## Finding a target minimum direct gap among crystals of two elements

To find a crystal with a minimum direct gap of 3.47 eV, within 0.10 eV, candidates from a set of 8 crystals of two elements are calculated one by one. The calculations use BLYP in Quantum ESPRESSO. The geometries were not relaxed with the method used for the values here, but with PBE. The table below lists the mean atomic mass of each candidate, which was known before the search began.

```
candidate	mean atomic mass (u)
SiC (wurtzite)	20.05
ZrO2 (P4_2/nmc)	41.07
Rb2O (R-3m)	62.31
ZrO2 (Pca2_1)	41.07
SiGe (I-4m2)	50.36
GaN (zinc blende)	41.87
WO3 (P4/nmm)	57.96
Ga2O3 (C2/m)	37.49
```

Within crystals of two elements, previous results show an opposite trend between the two properties: as the mean atomic mass increases, the minimum direct gap mostly decreases. The next candidate is chosen with this in mind. For the first candidate, SiGe, the calculation gives 0.75 eV. Too low, so the next choice is SiC (wurtzite), whose mean atomic mass is lower (20.05 u). The result is 4.20 eV. Too high, so the next choice is Ga2O3, whose mean atomic mass is higher (37.49 u). The result is 2.10 eV. The search ends here without a match. Judging by the results so far and by the rule that guided the search, the wanted crystal should have a mean atomic mass between 20.05 u and 37.49 u, but none of the untried candidates lies in that range. The closest result was that of SiC (wurtzite), at 4.20 eV.